The biaxial strain in the (0001) plane at which GaBiO3 (R3c) reaches a target volume per atom

This section looks at the volume per atom of GaBiO3 (R3c). We look for the biaxial strain in the (0001) plane where it equals 11.789 Å³, within 0.020 Å³. All runs use PET-OMAD-S in UPET 0.3.1. The runs are limited to -2.25, -1.5, -0.75 and 0 %.

We start at 0 %. The result is 12.044 Å³.

The result was too high, so the setting had to change. From physics, stretching a crystal usually gives it more volume. This points to −0.75 %, which gave 11.923 Å³.

From the last two runs, a straight line puts the target near −1.58 %. We use −1.5 %, which is nearest. This gives 11.797 Å³.

This is within the tolerance, and the search is finished.